Which biaxial strain in its plane gives Bi2Se3 (single layer) an ionisation energy of 5.638 eV, to within 0.004 eV? This is determined by calculations with PBEsol in GPAW 26.7.0. No settings other than 0, +0.8, +1.6 and +3.2 % can be run.

The first run, at 0 %, gives 5.605 eV. Because the first run sat at the edge of the range and its value was too low, the search can only move in one direction. +0.8 % is next and yields 5.640 eV. +0.8 % is the answer, with a result of 5.640 eV.